For MgSiN2 (I-42d), an ionisation energy of 5.313 eV is wanted, within 0.005 eV. The thickness of a film with (110) faces that gives it is found from PBE calculations in Quantum ESPRESSO. No settings other than 4.9, 6.5, 8.2 and 9.8 Å can be used for the runs.

The starting point is 4.9 Å. There, 5.011 eV is found. Too low a value was returned by the first run. That run had been made at an extreme setting. For this reason the remaining candidates all lie on one side, and 6.5 Å is taken next. The result is 5.221 eV.

The step went the right way. It fell short, so 8.2 Å is taken next. It gives 5.301 eV. The last change helped, but not enough. So the search goes further, to 9.8 Å. There, 5.314 eV is found. With this, the tolerance is met after four runs. No further runs are made.